# Finding the pressure that gives Y2TaNbO8 (P2) a chosen mean nearest-neighbour distance

The target is a mean nearest-neighbour distance of 1.9747 Å for Y2TaNbO8 (P2), with a tolerance of 0.0010 Å. Runs with r2SCAN in VASP are made at different values of the pressure until it is met. Calculations are available only at 0, 4, 8 and 12 GPa.

The first setting tried is 4 GPa. It gives 1.9667 Å. Because pressure usually brings the atoms closer together, the search can respond to a value that is too low in a definite way. It continues with 0 GPa. That run gives 1.9742 Å. With this value the target is reached within the tolerance. The search is complete.